Here the goal is a density of 3.0 g/cm³ for Al (fcc), to within 0.1 g/cm³, by adjusting the pressure. I did the calculations with EAM in LAMMPS 22 Jul 2025. Keep in mind that I can only compute at 0, 4, 8 and 16 GPa.

I started at 16 GPa and got 3.2 g/cm³. The result so far is too high, and pressure raises the density. That points to 4 GPa, and the run there gave 2.8 g/cm³. The straight line through the last two results hits the target around 10.0 GPa. The closest setting is 8 GPa, and that gives 3.0 g/cm³. Since this is within the tolerance, I ended the search here.